The question is which thickness of a film with (11-20) faces brings the mean nearest-neighbour distance of MgZnCdO3 (P3m1) to 1.9788 Å, within 0.0010 Å. Calculations with MACE-MPA-0+D3(BJ) in MACE answer it. The available settings are 5, 6.7, 8.4 and 10.1 Å. No others can be run.

The search starts at 10.1 Å. The result is 1.9834 Å. The first setting lay at the edge of the range. The resulting value was too high. The search could only continue in one direction. It continued with 6.7 Å. The value there is 1.9667 Å. The target lies between the results at 6.7 Å and 10.1 Å. The next run is at 8.4 Å, between the two. It gives 1.9791 Å. The result lies within the tolerance. No further runs are needed.